Our task is to find, among 11 crystals of space group P-4m2, a crystal with a minimum optical phonon frequency of 88 cm⁻¹, within 4 cm⁻¹. Each candidate gets its own PBEsol calculation in VASP. The table below collects the mean nearest-neighbour distance of each candidate, as earlier calculations give it.

```
candidate    mean nearest-neighbour distance (Å)
GaIn3P4                                   2.4816
KLiSnN2                                   2.2433
GaIn3As4                                  2.5768
Al2TeC                                    2.1796
Si11Sn                                    2.3783
ZnBeS2                                    2.1703
Zn4Se3S                                   2.4012
ZnHgS2                                    2.3874
LiAl3As2Se2                               2.4471
Cs2K3AgTeO2                               2.6339
GaIn3N4                                   2.0883
```

For crystals of space group P-4m2, earlier results tell us something useful: when the mean nearest-neighbour distance is larger, the minimum optical phonon frequency is mostly lower. So we let the mean nearest-neighbour distance steer the search. We try GaIn3As4 first and find 48 cm⁻¹. The result is below the target, so we go for a smaller mean nearest-neighbour distance. With ZnHgS2, at 2.3874 Å, we get 40 cm⁻¹. The result for ZnHgS2 moves away from the target, against the rule of thumb, so mean nearest-neighbour distance is not all that matters. We keep searching. Since we're below the target, we try ZnBeS2, with its smaller mean nearest-neighbour distance of 2.1703 Å. It gives 142 cm⁻¹. A straight line through the last two results aims at a mean nearest-neighbour distance near 2.2852 Å. So we run KLiSnN2, whose mean nearest-neighbour distance of 2.2433 Å is the closest left, and get 90 cm⁻¹. That is the one we want, so we stop the search after four runs.